# Searching among crystals of three elements for a chosen longitudinal speed of sound

Which of 15 crystals of three elements has a longitudinal speed of sound of 4.15 km/s, to within 0.20 km/s? To find out, the longitudinal speed of sound is calculated for one candidate at a time with PET-MAD-S 1.6+D3(BJ) in UPET.

The table that follows sets out the mean nearest-neighbour distance for each candidate, taken from earlier calculations.

```
candidate              mean nearest-neighbour distance (Å)
Cd2TeSe (P3m1)                                        2.69
Ga3In2N5 (I-4m2)                                      2.00
SiGe5N8 (R-3m)                                        1.89
LiBiF4 (R-3m)                                         2.19
LiAsCl6 (R-3)                                         2.31
NaBiF4 (R-3m)                                         2.34
ZrPtGe (half-Heusler)                                 2.66
MgZnSe2 (P3m1)                                        2.47
Si3Ge3N8 (C2)                                         1.75
Mg3Te2Se (I-4m2)                                      2.68
Ga2CdS4 (spinel)                                      2.46
GaInSb2 (P3m1)                                        2.69
Hf3Si3N8 (R3)                                         1.80
TaAgO3 (Fd-3m)                                        2.10
YSc2F9 (P-3m1)                                        2.02
```

The choice is guided by what earlier results show for crystals of three elements: those with a larger mean nearest-neighbour distance mostly have a lower longitudinal speed of sound. We start with Si3Ge3N8, which gives 9.40 km/s. The last result is too high. Going to a larger mean nearest-neighbour distance means Mg3Te2Se, with 2.68 Å, and its result is 4.04 km/s. With that result, the search has found its crystal, after two runs.